### SrSiO3 (cubic perovskite): the biaxial strain in the (001) plane required for a specified band gap

We searched for the biaxial strain in the (001) plane that brought the band gap of SrSiO3 (cubic perovskite) to 3.35 eV, within 0.01 eV, using LDA calculations performed with GPAW. The grid of settings comprised -1.5, -1, -0.5 and 0 % only.

The search began at 0 %, where the value was 3.19 eV. Since the result from the extreme setting used first was too low, all remaining candidates lay on one side of it. The run with −1 % followed and yielded 3.31 eV. According to a linear estimate based on the last two runs, the target lay at about −1.33 %. The next run was therefore made at −1.5 %, giving 3.37 eV. No setting met the tolerance. The target of 3.35 eV lay between the results for −1.5 % and −1 %, which are neighbouring settings, but neither result was close enough. The closer one was −1.5 %, with 3.37 eV. Linear interpolation between the two results placed the target at about −1.33 %.

Each calculation reported in this section appears in the table below, in the order in which it was run.

```
strain (%)  band gap (eV)
0                    3.19
−1                   3.31
−1.5                 3.37
```